The task was to find a crystal with a Fermi velocity of 4.394 ×10⁵ m/s, within 0.100 ×10⁵ m/s, among 8 crystals that contain scandium. Calculations used WC in Quantum ESPRESSO 7.5, one crystal after another. The geometries came from an earlier relaxation with PBEsol.

The mean atomic mass was already known for every candidate. It is listed below.

```
candidate  structure  mean atomic mass (u)
MgScGe2         Amm2                    54
Sc2ZnSi       P4/mmm                    46
LuScPCl          R3m                    72
CuScO2         P-6m2                    35
ScCu2         I4/mmm                    57
ScAg2         I4/mmm                    87
Li2Sc         I4/mmm                    20
ScAu2         I4/mmm                   146
```

Among crystals that contain scandium, a higher mean atomic mass had mostly gone with a higher Fermi velocity in earlier results. We used this to choose. A first calculation on Li2Sc gave a Fermi velocity of 2.644 ×10⁵ m/s. Below the target. A crystal with a higher mean atomic mass was needed. We took LuScPCl (72 u), which gave 4.447 ×10⁵ m/s. That result lay within the tolerance. This was the crystal looked for, found after two runs.